### Locating the thickness of a film with (001) faces at which Na2S (Pnma) reached the desired ionisation energy

The search concerned Na2S (Pnma): at which thickness of a film with (001) faces would its ionisation energy be 3.794 eV, within 0.010 eV? It was carried out with RPBE in GPAW 26.7.0. Relaxation of the crystal structures had been carried out earlier, with PBEsol. Calculations could be performed at 4.2, 8.3, 12.5 and 16.6 Å, and at these settings alone.

Starting at 16.6 Å, the calculation gave 3.828 eV. The first run used the extreme setting at one end of the available range, and its value was already too high. Only settings on one side of it could therefore bring the value down, and the next run used 8.3 Å, which gave 3.680 eV. The runs at 8.3 Å and 16.6 Å enclosed the target. The next setting, 12.5 Å, was taken from between them and gave 3.799 eV. With this value inside the tolerance, the search was complete after three runs.